The task: find the biaxial strain in the (001) plane at which MnCrP2S6 (C2) has a volume per atom of 19.27 Å³, give or take 0.02 Å³. Calculations with rev-vdW-DF2, run in VASP, will answer it. For this question, the allowed settings are 0, +0.5, +1 and +1.5 %. A run at any other setting is not possible.

Our first try is at 0 %, and it gives 18.87 Å³. So far the value is too low. Since stretching a crystal usually gives it more volume, the next setting should lie on the side this points to, so we try +0.5 %. It gives 19.00 Å³. Using a straight line through the two latest results, the estimate is about +1.54 %. The closest setting we can use is +1.5 %, and it yields 19.28 Å³. This result is close enough to the target of 19.27 Å³, and the search stops here after three runs.